At which pressure does the mean nearest-neighbour distance of SiC (P6_3mc) reach 1.877 Å, within 0.001 Å? PBEsol calculations in VASP are used to find out. Runs are available only at 0, 3, 6 and 9 GPa.

We begin at 0 GPa and obtain 1.886 Å. The current value is too high, and pressure usually brings the atoms closer together. This points to 6 GPa as the next setting. It gives 1.870 Å. A straight line through the last two runs reaches the target at about 3.4 GPa. The nearest available setting, 3 GPa, gives 1.877 Å. The value falls inside the tolerance, and the search ends here.